One at a time, 12 crystals that contain silicon are calculated with MACE-MPA-0 in MACE until one shows an elastic constant C11 of 73 GPa, within 10 GPa. Earlier calculations provide the volume per atom for every candidate, as collected in the following table.

```
candidate      structure  volume per atom (Å³)
HgSiN2              P3m1                12.520
Ti2Pt2SiGe           R3m                17.544
Ru4SiGe            P-6m2                13.714
Si6SnC             P-42m                18.769
NbPdSi             P-62m                14.997
SiGeO4             I-4m2                 9.814
Nb4WSi            P4/mcc                17.437
ZrTaSiC           P4/mmm                15.108
Si9Sn5               R3m                25.435
Ni2Ir2SiGe         P-6m2                12.652
Ga2SiSe            I-42d                23.588
IrMoSi      half-Heusler                16.802
```

The choice is guided by earlier results for crystals that contain silicon: in these, a larger volume per atom mostly comes with a lower elastic constant C11.

To begin with, IrMoSi is calculated and yields 359 GPa.

Too high a result calls for a larger volume per atom, and Ga2SiSe, with 23.588 Å³, gives 78 GPa.

The crystal thus meets the target within the tolerance, and the search ended.